Screening crystals that contain cadmium for a target band gap

To find which of 16 crystals that contain cadmium reaches a band gap of 0.637 eV (within 0.100 eV), candidates were run one by one with r2SCAN+D3(BJ) in VASP. The crystal structures had been relaxed with r2SCAN before these calculations. Known values of mean atomic mass for all candidates are given in the following table.

| candidate | mean atomic mass (u) |
|---|---|
| CdHgS2 (Pca2_1) | 94 |
| RbCdCO3F (P-6m2) | 40 |
| ZnCdHgTe3 (P3m1) | 127 |
| AlCd2AgSe4 (Amm2) | 84 |
| Cd4TeSeS2 (Amm2) | 90 |
| Cd2Sn2AsP3 (C2) | 79 |
| CdAg (CsCl type) | 110 |
| AlCd2AgSe4 (I-42m) | 84 |
| CdCO3 (R-3c) | 34 |
| Cd4TeSe2S (Pmm2) | 96 |
| SrCd (CsCl type) | 100 |
| CdCu2GeSe4 (I-42m) | 79 |
| MgZn2CdO4 (Pm) | 41 |
| MgCdSi4Sn2O12 (C2) | 34 |
| CdHg3TeSeS2 (Amm2) | 123 |
| CdCu2SnSe4 (I-42m) | 84 |

Among crystals that contain cadmium, a higher mean atomic mass has mostly gone with a smaller band gap in earlier results, and the search uses this as a guide.

Starting with CdAg gives a band gap of 0.000 eV. Since the result falls short, CdHgS2 is chosen for its lower mean atomic mass of 94 u. Result: 0.676 eV. Target of 0.637 eV met. This crystal is the one the search was after.